Controlling the mean nearest-neighbour distance of ScGa2InO6 (R3) with the strain along [1-100] under uniaxial stress

Using MACE with MACE-MPA-0, we search for the strain along [1-100] under uniaxial stress at which the mean nearest-neighbour distance of ScGa2InO6 (R3) equals 1.9845 Å to within 0.0008 Å. We are restricted here to a fixed set of settings, namely -3.6, -2.4, -1.2 and 0 %.

At 0 %, the first calculation yields 1.9958 Å. The result is too high. Physics helps with the next choice here: stretching a crystal usually moves its atoms apart. Following this, we move to −2.4 %, which gives 1.9846 Å. That lies close enough to the target of 1.9845 Å, and the search is complete after two runs.